For V2GeSn (Pmmm), we look for the pressure that brings the lattice parameter b to 3.937 Å, allowing a deviation of 0.006 Å, and we do so by running PBEsol calculations in Quantum ESPRESSO. Here the choice is limited: a run can be performed at 0, 4, 8 and 12 GPa, and at no other setting.

The first run, at 0 GPa, gives 3.994 Å. So far the result is too high. Physics tells us that pressure usually shortens the lattice parameters, and following that hint we move to 4 GPa, where the value comes out at 3.956 Å. That step moved the right way yet fell short, so the next run is at 8 GPa, further along, and it yields 3.926 Å. No available setting meets the target of 3.937 Å. It lies between the results for 4 GPa and 8 GPa, which are neighbours, but both miss the tolerance. Of these, 8 GPa comes closest with 3.926 Å, and linear interpolation places the target at about 6.5 GPa.